### Selection of a crystal by formation energy from crystals that contain indium

Which of 12 crystals that contain indium has a formation energy of -0.3321 eV/atom, within 0.0400 eV/atom? The formation energy is calculated with PET-OMat-S+D3(BJ) in UPET 0.3.1, one candidate at a time. From earlier calculations, the volume per atom is known for each candidate. The values are:

| candidate | volume per atom (Å³) |
|---|---|
| Y2ScInN4 (C2/m) | 13.2 |
| InBi3Te3Se3 (R3m) | 30.0 |
| Al4GaIn3As2P6 (Pm) | 22.7 |
| In3AsP2 (Pmm2) | 26.5 |
| In4BSb3As2 (Cm) | 28.4 |
| Sc3GaIn2N6 (C2) | 11.5 |
| In8Se5S3 (Pm) | 28.3 |
| YInN2 (R-3m) | 13.5 |
| Ga2In2Sb3As (Pm) | 30.3 |
| AlIn3P2N2 (Amm2) | 18.7 |
| Al2Ga5InSb8 (Cm) | 29.7 |
| Sc2Al2GaInN6 (Cm) | 12.6 |

Earlier results for crystals that contain indium show that those with a larger volume per atom mostly have a higher formation energy. This guides the choice of candidates.

The search starts with YInN2, which gives -0.9160 eV/atom.

Since the value is below the target, the search moves to a larger volume per atom. Al4GaIn3As2P6, at 22.7 Å³, yields -0.3474 eV/atom.

With this result inside the tolerance, the crystal is identified and the search is complete after two runs.